Among 13 films with (10-10) faces, the task is to find one with a surface energy of 2.1 J/m², within 0.1 J/m². Candidates were run with r2SCAN in VASP 6.6.1, one by one. Below, each candidate is listed with its mean nearest-neighbour distance as found in earlier calculations.

```
candidate        crystal structure    film  mean nearest-neighbour distance (Å)
Pb6Te5Se(10-10)              P-3m1   3.9 Å                               2.9511
Zr2TaC3(10-10)               P-3m1   5.6 Å                               2.1104
CoCuSn2(10-10)               P-3m1   6.9 Å                               2.4957
ZnSe(10-10)                 P6_3mc   3.5 Å                               2.3669
NiCuSb2(10-10)               P-3m1  10.5 Å                               2.5287
NaLaTe2(10-10)                R-3m   4.0 Å                               3.0218
CdTe(10-10)               wurtzite  15.8 Å                               2.8026
TaW6(10-10)                    R-3   3.4 Å                               2.5288
YAuO2(10-10)              P6_3/mmc   6.1 Å                               2.0525
InN(10-10)                wurtzite   9.2 Å                               2.0986
AlN(10-10)                P6_3/mmc  17.2 Å                               1.8892
MgPb3S4(10-10)                R-3m   5.8 Å                               2.5854
PtTe(10-10)              NiAs type   7.3 Å                               2.7595
```

Earlier data on films with (10-10) faces point the way here. Those with a larger mean nearest-neighbour distance mostly show a lower surface energy.

The first candidate is Pb6Te5Se(10-10), whose surface energy comes out at 0.4 J/m².

Since the value is too low, the next candidate should have a smaller mean nearest-neighbour distance. That is ZnSe(10-10), at 2.3669 Å, and it yields 0.3 J/m².

With ZnSe(10-10) the value went the wrong way, contrary to the rule of thumb. Clearly the mean nearest-neighbour distance does not decide everything, and the search goes on. Since the value is too low, the next candidate should have a smaller mean nearest-neighbour distance. That is YAuO2(10-10), at 2.0525 Å, and it yields 0.8 J/m².

The result lies below the target. We therefore moved to a smaller mean nearest-neighbour distance and tried AlN(10-10) (1.8892 Å), which gives 2.1 J/m².

That matches the target of 2.1 J/m², and the search ends with this crystal.